For AlNi6Pd (P4/mmm), we want the biaxial strain in the (001) plane that gives a density of 8.618 g/cm³ within 0.009 g/cm³. Calculations with PET-OMat-S in UPET settle this. The set of possible settings is limited to -1.6, -0.8, 0, +0.8 and +1.6 %.

We start at -0.8 % and obtain 8.736 g/cm³. Because stretching a crystal usually lowers its density, a value that is too high calls for 0 % next. This run gives 8.681 g/cm³. A straight line through the last two runs reaches the target at about +0.92 %. The nearest available setting is +0.8 %, which gives 8.635 g/cm³. That moved toward the target but not far enough. The next run, at +1.6 %, gives 8.592 g/cm³. No setting meets the target of 8.618 g/cm³. The neighbouring settings +0.8 % and +1.6 % give results on either side of it, but neither falls within the tolerance. The closer one is +0.8 %, with 8.635 g/cm³. A straight line between the two results reaches the target at about +1.12 %.

Here is the full list of runs, kept in the order in which they were made.

| strain (%) | density (g/cm³) |
|---|---|
| -0.8 | 8.736 |
| 0 | 8.681 |
| 0.8 | 8.635 |
| 1.6 | 8.592 |